**Finding the pressure at which Si2GeN4 (P2_1/m) reaches a target minimum direct gap**

Target: a minimum direct gap of 3.983 eV ± 0.030 eV for Si2GeN4 (P2_1/m). Runs with PBEsol in VASP 6.6.1 vary the pressure until the target is met. Runs are possible only at 0, 5, 10 and 15 GPa.

The first try uses 0 GPa and yields 3.775 eV. The opening run takes an extreme setting. Its value comes out too low, so only the settings on one side stay in play. Next is 10 GPa, which gives 4.165 eV.

A linear estimate places the target at about 5.3 GPa. Since 5 GPa is the nearest available setting, the next run uses it and gives 3.987 eV. The result is close enough to the target of 3.983 eV. The search stops here.